Exercise: the pressure that gives Mg3ZnO4 (Pm-3m) a chosen mean nearest-neighbour distance

Problem: for Mg3ZnO4 (Pm-3m), which pressure brings the mean nearest-neighbour distance to 2.075 Å within 0.003 Å? Each trial is an r2SCAN calculation in the unnamed code. The search is restricted to 0, 5, 10, 15 and 20 GPa, since no other settings can be run.

A first run at 0 GPa yields 2.111 Å. So far the result is too high, and pressure usually brings the atoms closer together. This points to 5 GPa, which gives 2.092 Å.

By a straight line through the last two runs, the target lies at about 9.5 GPa. Running 10 GPa, the closest available, yields 2.075 Å. The result meets the target 2.075 Å within the tolerance, so no further run is needed.